Calculations (PET-OMat-S, UPET 0.3.1) are used to find at which strain along [111] under uniaxial stress the volume per atom of Ni3Ge (Cu3Au type) equals 11.319 Å³, to within 0.007 Å³. Calculations can be carried out at -0.8, 0, +0.8 and +1.6 % and at no other settings.

A first run at 0 % gives 11.359 Å³.

Result so far: too high. It is known that stretching a crystal usually gives it more volume. Accordingly, −0.8 % was run next and gave 11.316 Å³. The value is within the tolerance, and the search was stopped here, after two runs.